**Finding the share of S replaced by Te that gives Zr2Hf2Se3S5 (single layer) a set mean nearest-neighbour distance**

For Zr2Hf2Se3S5 (single layer), we search for the share of S replaced by Te that brings the mean nearest-neighbour distance to 2.691 Å. A result within 0.009 Å counts as a match. The method is PBEsol, and the program is VASP. Only the following settings are possible for the runs: 0, 20, 60, 80 and 100 %.

We begin with a run at 100 %. It gives 2.741 Å.

The search started at one end of the range, and the result was too high. That leaves only the settings on one side. I chose 60 % for the next run. The result was 2.655 Å.

We draw a straight line through the last two results. It meets the target at about 77 %. So we run at 80 %, the closest available setting, and get 2.692 Å.

So the target of 2.691 Å is met within the tolerance. It took three runs.